Among 10 films with (100) faces, we looked for an ionisation energy of 4.585 eV, within 0.090 eV. The ionisation energy was computed with MS2 in GPAW 26.7.0 for one candidate at a time. Before these calculations, the structures were relaxed with PBEsol.

The table below lists the band gap of each candidate from earlier calculations.

| candidate | crystal structure | film | band gap (eV) |
|---|---|---|---|
| ZnO(100) | P4_2/mnm | 11.0 Å | 1.0 |
| Al4GaP5(100) | I-4 | 17.3 Å | 1.2 |
| GeTe(100) | – | 12 Å, Ge at the surface | 0.4 |
| Ga3AsP2(100) | I-4m2 | 3.9 Å | 2.0 |
| AlGa2As2N(100) | I-4m2 | 3.7 Å | 0.6 |
| LaCuTeO(100) | P4/nmm | 8.3 Å | 1.2 |
| Sc2O3(100) | C2/m | 11.3 Å | 4.2 |
| SiO2(100) | rutile | 10.5 Å | 5.3 |
| RbAuS(100) | – | 10 Å, Au at the surface | 2.2 |
| Rb3Tl2AuS3(100) | – | 10 Å, Tl at the surface | 0.2 |

For films with (100) faces, earlier results show that the ionisation energy is mostly higher where the band gap is larger. The search made use of this. We began with Ga3AsP2(100), which gives 5.471 eV. The value is too high. The next candidate, Al4GaP5(100), has a smaller band gap of 1.2 eV and gives 5.754 eV. The result for Al4GaP5(100) moved away from the target, against the rule of thumb. The band gap is not all that counts. To lower the result, we chose Rb3Tl2AuS3(100), whose band gap is smaller (0.2 eV). This gives 4.614 eV. This crystal meets the target of 4.585 eV, and the search ends.